The question is which of 11 crystals that contain tellurium has a band gap of 3.191 eV, within 0.090 eV. The band gap is calculated for one candidate at a time, with G0W0@PBEsol in VASP 6.6.1. The geometries come from an earlier relaxation with PBE, a separate method.

We know the mean atomic mass of each candidate in advance. The table shows these values.

| candidate | structure | mean atomic mass (u) |
|---|---|---|
| MgTe | zinc blende | 76.0 |
| CsKTeCl6 | F-43m | 56.9 |
| HfTeH2O6 | R-3 | 40.4 |
| Pb2TeSe | P4/mmm | 155.2 |
| KScTeS | R3m | 60.9 |
| BeTe | wurtzite | 68.3 |
| Mg4Te3S | P-4m2 | 64.0 |
| La2TeO2 | I4/mmm | 87.5 |
| BaTe | rock salt | 132.5 |
| Y2MgTe4 | P-6m2 | 101.8 |
| KLaTeS | R3m | 84.4 |

Within crystals that contain tellurium, crystals with a higher mean atomic mass mostly show a smaller band gap. This comes from earlier results. It guides which candidate we try. The first crystal tried is Y2MgTe4. The result is 2.035 eV. The result is too low. The search moves to a lower mean atomic mass. The next candidate is Mg4Te3S, at 64.0 u. It yields 3.191 eV. This value is close enough to 3.191 eV. The search is complete after two runs.